At which biaxial strain in the (001) plane does the minimum direct gap of LiNbO3 (Pna2_1) come to 2.86 eV, within a tolerance of 0.02 eV? Calculations with PBEsol, carried out in VASP, are used to answer this. Runs were possible at -1.2, 0, +1.2 and +2.4 % only, and the discussion below is confined to these settings.

The search begins at -1.2 %, where the result is 3.22 eV. An extreme setting was chosen for the first run, and the result exceeds the target. Consequently the search is confined to one side of the range. The next run, at 0 %, returns 3.13 eV. Although the change went the right way, it fell short of the target, so the setting is advanced to +1.2 %. The result there is 3.05 eV. The value moved towards the target but did not reach it. A calculation further along, at +2.4 %, gives 2.87 eV. The result agrees with the target of 2.86 eV to within the tolerance, so no further runs are required.